The question is at which pressure the product of resistivity and mean free path of Zr (hcp) reaches 12.468 ×10⁻¹⁶ Ω m², within 0.100 ×10⁻¹⁶ Ω m². I answered it with PBEsol calculations in Quantum ESPRESSO 7.5. Runs are limited to 0, 2, 4 and 8 GPa, and no other settings are available.

I started at 2 GPa and got 11.955 ×10⁻¹⁶ Ω m². That falls short of the target. To find the direction, the second run is at 4 GPa, giving 11.416 ×10⁻¹⁶ Ω m². Drawing a straight line through the last two results puts the target at roughly 0.1 GPa. The closest available setting, 0 GPa, gives 12.433 ×10⁻¹⁶ Ω m². This one is inside the tolerance, which ends the search.